The aim was to find which of 15 films that contain tin had an ionisation energy of 8.44 eV, within 0.10 eV. The ionisation energy was calculated for one candidate at a time with PBEsol in VASP 6.6.1.

For reference, the candidates' mean nearest-neighbour distances from earlier calculations were as follows.

```
candidate          crystal structure    film  mean nearest-neighbour distance (Å)
SnSiO4(110)                   C222_1  10.2 Å                                1.698
SnO2(100)                       Pbcn   7.1 Å                                2.011
PbSnS2(010)                     Amm2  10.2 Å                                2.586
Sn2SeS(11-20)                   R-3m   8.3 Å                                2.671
Sn2PbTe2Se(11-20)               P3m1   8.8 Å                                2.886
Cd2SnPb2S5(11-20)                R3m   6.0 Å                                2.559
Cs2SnBr6(111)                  Fm-3m  12.5 Å                                2.872
ZnSnO3(001)                     C2/m   5.9 Å                                1.935
SiSnC(11-20)                    P3m1   3.6 Å                                2.014
Ti2SnBrN3(110)                P4/mmm   4.3 Å                                2.093
CdSnSb2(11-20)                  P3m1   9.2 Å                                2.769
MgSnSb2(11-20)                   R3m   9.3 Å                                2.767
Na2CdSnSe4(010)                 C2/m   8.0 Å                                2.660
HfSnO4(001)                   P2_1/c   8.0 Å                                2.002
Al2CdSnSb4(010)                   Cm  11.2 Å                                2.692
```

Earlier results for films that contain tin showed that those with a larger mean nearest-neighbour distance mostly had a lower ionisation energy. This trend guided the choice of candidates.

First, PbSnS2(010) was calculated. Its ionisation energy came out as 4.82 eV. Below target, so the search moved to a smaller mean nearest-neighbour distance: SnSiO4(110) (1.698 Å) gave 8.38 eV. The match was found here, after two runs.